We have 14 crystals that contain selenium and want one with a maximum lasting d-shell moment of 1.3 μB, give or take 0.1 μB. Each candidate gets its own PBEsol+DMFT calculation in w2dynamics. The atomic positions and cell shapes are relaxed beforehand with PBEsol. The calculations assume a paramagnet at 600 K. Each candidate's maximum instantaneous d-shell moment comes from earlier calculations and appears in the table below.

| candidate | max. instantaneous moment of a d shell (μB) |
|---|---|
| Cr3Se4 (P-1) | 3.58 |
| Ba2NiCu2Se2O2 (I4/mmm) | 1.52 |
| Ba2CoCu2Se2O2 (I4/mmm) | 2.70 |
| NiSe (rock salt) | 1.05 |
| NiSe (NiAs type) | 1.05 |
| BaNiSe3 (P6_3/mmc) | 0.98 |
| Ba2CoAg2Se2O2 (I4/mmm) | 2.74 |
| NiSe2 (Pa-3) | 1.07 |
| FeRh2Se4 (P-1) | 2.03 |
| Fe4Se3S3 (R32) | 1.74 |
| Nb2Se5 (C2/m) | 1.68 |
| PdPtSe4 (P2_1/c) | 0.87 |
| Fe2Se2S (C2) | 1.68 |
| FeCu3Se2S2 (Cmm2) | 2.62 |

The search draws on a trend in earlier results for crystals that contain selenium. Those with a larger maximum instantaneous d-shell moment mostly show a larger maximum lasting d-shell moment.

We begin with BaNiSe3, which gives 0.1 μB. That is too low, so we pick a crystal with a larger maximum instantaneous d-shell moment: Fe4Se3S3, with 1.74 μB. It gives 0.5 μB. A linear estimate from the last two results points to a maximum instantaneous d-shell moment near 3.26 μB. The closest candidate left is Cr3Se4, at 3.58 μB, which yields 3.4 μB. A linear estimate places the target at a maximum instantaneous d-shell moment of about 2.25 μB. The candidate nearest to that is FeRh2Se4, at 2.03 μB, and it gives 1.3 μB. That matches the target of 1.3 μB, and the search ends after four runs.